**On the biaxial strain in the (100) plane needed for a given volume per atom in TiO2 (rutile)**

Which biaxial strain in the (100) plane gives TiO2 (rutile) a volume per atom of 10.559 Å³, within 0.010 Å³, is determined here by calculations with PET-OMat-S in UPET 0.3.1. Runs could be performed at -1.5, -0.75, 0, +0.75 and +1.5 % and at no other settings.

At 0 %, the first run yields 10.702 Å³.
Here the value was too high, and stretching a crystal usually gives it more volume. The next setting chosen on that basis was −1.5 %, giving 10.563 Å³.
Since this is within the tolerance of the target value, the search was complete after two runs.